Looking for the right band gap among crystals of three elements

Using mBJ in VASP 6.6.1, we look for a crystal with a band gap of 3.1 eV, within 0.2 eV, among 11 crystals of three elements. The candidates are calculated one by one. The structures used here come from an earlier relaxation with PBEsol.

Each candidate comes with a known mean atomic mass, shown in this table.

| candidate | structure | mean atomic mass (u) |
|---|---|---|
| ScInN2 | P2/m | 47 |
| LuPtSb | half-Heusler | 164 |
| ZrGe3O8 | Cm | 36 |
| ZnCoF4 | Cmmm | 33 |
| PbSe2O5 | P2_1/c | 56 |
| CsGeI3 | R3m | 117 |
| ZnCdSe4 | P2_1/c | 82 |
| Al5GaSb6 | Pm | 78 |
| Zn8SeS7 | P3m1 | 52 |
| BAsO4 | I-4 | 25 |
| LiInO2 | I4_1/amd | 38 |

Earlier results for crystals of three elements show that those with a higher mean atomic mass mostly have a smaller band gap. We use this to guide the choice.

Our first run is for LiInO2, which gives 3.7 eV.

That is too high, so the next candidate should have a higher mean atomic mass: Zn8SeS7, with 52 u. It gives 3.1 eV.

This lies within the tolerance of the target, so we have found our crystal.